Which of 13 films that contain tellurium reaches an ionisation energy of 6.328 eV, within 0.050 eV? To answer this, the ionisation energy is computed with HSE06@PBE in GPAW 26.7.0 for one candidate at a time. Before these calculations, the crystal structures had been relaxed with a different method, PBE. The table below lists the band gap of each candidate, as known from earlier calculations.

```
candidate          crystal structure                     film  band gap (eV)
Zn3TeSeS(010)                     Cm                    4.1 Å            3.5
MgTe(110)                zinc blende                   11.5 Å            3.2
Ge2SnTeSe2(11-20)               P3m1                    8.3 Å            1.2
BaTe(110)                  rock salt                   22.6 Å            2.0
As2Te3(100)                     C2/m                   20.9 Å            0.9
Na2Te(110)              antifluorite                    7.8 Å            2.6
Mg2ZnTe2S(11-20)                P3m1                    8.7 Å            2.7
Cd5Te3Se2(110)                     –  12 Å, Se at the surface            1.6
Cd2TeSe(110)                       –   9 Å, Te at the surface            1.9
BeCdHgTe3(11-20)                P3m1                    4.5 Å            2.6
ZnCdTeSe(11-20)                  R3m                    4.4 Å            2.8
ZnBe3TeSe2S(010)                  Cm                   11.4 Å            2.5
MgCdTe2(11-20)                  P3m1                    7.0 Å            2.8
```

Since, among films that contain tellurium, the ionisation energy has mostly been higher where the band gap is larger, the workflow takes this into account when choosing the next candidate.

The first calculation, for As2Te3(100), yields 5.045 eV. Since the result lies below the target, a crystal with a larger band gap is taken next: ZnBe3TeSe2S(010), at 2.5 eV, which gives 6.356 eV. The result matches the target of 6.328 eV within the tolerance, so the search stops with this crystal.